TiNb3O8 (Immm): matching a target lattice parameter b by varying the pressure

We searched for the pressure that gave TiNb3O8 (Immm) a lattice parameter b of 6.81 Å, within 0.01 Å. The calculations used PET-OMat-S in UPET. The answer had to come from runs at 0, 4, 8 and 16 GPa. Those were the only settings allowed.

The first run was at 0 GPa. It gave 6.86 Å. We had a value that was too high. The physics was clear: pressure usually shortens the lattice parameters. So 4 GPa came next. Its result was 6.81 Å. That met the tolerance. The search was over after two runs.